For AlN (wurtzite), the share of Al replaced by Ga that gives a density of 6.1 g/cm³, within 0.1 g/cm³, is sought with PBEsol calculations in VASP. Only the settings 0, 33.3, 66.7, 83.3 and 100 % are available for runs.

Starting at 0 % gives 3.3 g/cm³. The first run used the extreme setting and gave a value that is too low, so only settings on one side remain. The next is 33.3 %, which gives 4.3 g/cm³. A straight line through the last two runs reaches the target at about 93 %. The nearest available setting, 100 %, gives 6.1 g/cm³. The result lies within tolerance, and the search is complete after three runs.

Table of runs, in order of execution:

\begin{tabular}{lr}
\hline
share replaced (\%) & density (g/cm³) \\
\hline
0 & 3.3 \\
33.3 & 4.3 \\
100 & 6.1 \\
\hline
\end{tabular}